**Which of the crystals that contain cadmium reaches the wanted transverse speed of sound**

Which of 14 crystals that contain cadmium has a transverse speed of sound of 1.555 km/s, within 0.030 km/s? The transverse speed of sound is calculated with PBEsol in VASP, one candidate at a time. For each candidate, the volume per atom is already known from previous calculations. The table lists these values.

```
candidate	structure	volume per atom (Å³)
Ga2CdSiAs4	I-42m	23.2
ScCdSbS	R3m	29.3
Na4ZnCdS4	I222	22.1
Cd3Te2S	I-4m2	30.8
MgCd3S4	P-4m2	24.2
Be2Cd2TeSe3	P3m1	23.7
K3CdH5	I4/mcm	18.2
Cd4Te3Se	Amm2	32.7
MgZnCd2Te4	Pmm2	32.4
Cd3PbSe2S2	I4/mmm	22.5
ZnCd3Te4	P-4m2	32.6
ZnCd3Te2Se2	P3m1	29.6
Zn3CdO4	P-43m	12.8
K6ZnCdH10	I-42m	17.5
```

The search relies on a trend seen in earlier results for crystals that contain cadmium. Those with a larger volume per atom mostly have a lower transverse speed of sound.

The first candidate is MgZnCd2Te4. Its transverse speed of sound comes out as 1.699 km/s. That is too high, so the next candidate has a larger volume per atom: Cd4Te3Se, with 32.7 Å³. It gives 1.575 km/s. This crystal meets the target, which ends the search after two runs.